Nb2WS6 (P-6m2): pressure for a specified lattice parameter a

Goal: a lattice parameter a of 3.2532 Å for Nb2WS6 (P-6m2), within 0.0010 Å, set by pressure. All runs are r2SCAN+D3(BJ) calculations in GPAW. The available settings are limited to 0, 0.5, 1, 1.5 and 2 GPa. No other values can be run.

At 0 GPa, the result is 3.2742 Å.
Pressure usually shortens the lattice parameters. As the value is too high, 0.5 GPa is the next setting to try. It gives 3.2689 Å.
A linear estimate from the last two runs puts the target at about 1.98 GPa. The run at 2 GPa, the closest setting, gives 3.2534 Å.
With this result inside the tolerance, the search ends. It took three runs.